A search among crystals of space group P4/mmm for a given linear thermal expansion coefficient at 300 K

Which of 13 crystals of space group P4/mmm reaches a linear thermal expansion coefficient at 300 K of 13 ×10⁻⁶/K within 1 ×10⁻⁶/K? We answer this by calculating each candidate in turn with PBEsol in Quantum ESPRESSO 7.5. The following table collects the Debye temperature of the candidates, taken from earlier calculations.

| candidate | elastic Debye temperature (K) |
|---|---|
| HfTiC2 | 655.49 |
| CsRbF2 | 190.91 |
| CaLa | 171.72 |
| MgCdO2 | 498.55 |
| Zr2CN | 721.89 |
| CaCdF4 | 386.82 |
| K4SeS | 213.98 |
| Mg4SiPb | 324.68 |
| ScAlIr2 | 373.60 |
| Hf2CN | 566.57 |
| Ti2BeRu | 519.49 |
| RuOsSi2 | 480.57 |
| Ti2CN | 980.95 |

Earlier work on crystals of space group P4/mmm shows the linear thermal expansion coefficient at 300 K mostly falling as the Debye temperature rises, so candidates with a higher Debye temperature are expected to have a smaller linear thermal expansion coefficient at 300 K. We begin with RuOsSi2, which gives 7 ×10⁻⁶/K. Since the value lies below the target, we choose a lower Debye temperature and calculate Mg4SiPb (324.68 K), which gives 16 ×10⁻⁶/K. From a linear estimate, the target lies at a Debye temperature of about 376.64 K. Among the candidates left, ScAlIr2 is closest with 373.60 K, giving 8 ×10⁻⁶/K. After three runs, the search ends without a match. The results so far and the search rule place the Debye temperature of the wanted crystal between 324.68 K and 373.60 K, yet none of the untried candidates falls in that range. The closest result belongs to Mg4SiPb, at 16 ×10⁻⁶/K.